## Adjusting biaxial strain in the (001) plane to bring CsCl (CsCl type) to a target mean nearest-neighbour distance

I search for the biaxial strain in the (001) plane that gives CsCl (CsCl type) a mean nearest-neighbour distance of 3.6528 Å (tolerance 0.0020 Å), calculating with PBE in VASP 6.6.1. Runs are possible at 0, +0.5, +1 and +1.5 % only, so I have to work with those points.

I start at 0 %, which gives 3.6426 Å.

Stretching a crystal usually moves its atoms apart. With the current value too low, that points me to +0.5 %, and the run there gives 3.6528 Å. That is within the tolerance, so I stop here after two runs.